Aim: among 15 crystals that contain germanium, find one with a minimum direct gap of 5.287 eV, within 0.200 eV. Candidates are calculated one by one with SCAN in VASP. All crystal structures had been relaxed with another method, PBEsol, before these runs.

Below, the mean atomic mass of each candidate, known in advance.

```
candidate           mean atomic mass (u)
Mg2GeO4 (P-3m1)                    26.46
TiGeC2 (P6_3mc)                    36.13
Ti2Pt2SiGe (P-4m2)                 97.77
GeSnTeSe (R3m)                     99.48
Si7Ge (P-4m2)                      33.65
Mg2SiGeO6 (R3)                     24.53
GePb2Se3 (P-3m1)                  120.66
Si2GeN4 (Cc)                       26.40
SiGe3O8 (P2/m)                     31.16
TiGe2SnO6 (P4mm)                   40.78
Si3GeO8 (C2/m)                     23.74
Si3GeO8 (C2)                       23.74
SiGe (Cm)                          50.36
SiGe2SnO8 (Cmmm)                   35.00
MgGeN2 (P3m1)                      31.24
```

The choice is guided by earlier results for crystals that contain germanium: a higher mean atomic mass has mostly come with a smaller minimum direct gap.

First candidate: GeSnTeSe, with a minimum direct gap of 0.258 eV. To go up, the next choice is Si3GeO8 (C2), whose mean atomic mass of 23.74 u is lower. It gives 5.414 eV. That matches the target of 5.287 eV, so this is the crystal sought, found after two runs.